Finding the biaxial strain in the (0001) plane at which CoCuSi4 (R-3m) has the desired volume per atom

At what biaxial strain in the (0001) plane does the volume per atom of CoCuSi4 (R-3m) reach 14.731 Å³, within 0.040 Å³? This is determined by calculations with PBE in SIESTA 5.4.2. Calculations are possible at 0, +1.5, +3 and +4.5 % and at no other settings.

The initial run at 0 % gives a value of 13.954 Å³. The value obtained is too low. Physically, stretching a crystal usually gives it more volume. The search accordingly proceeds to +3 %, with a result of 14.454 Å³.

Drawing a straight line through the last two results places the target at about +4.7 %. The run is made at +4.5 %, the nearest setting, and gives 14.742 Å³. The target is 14.731 Å³, and this result falls within the tolerance. The search ends after three runs.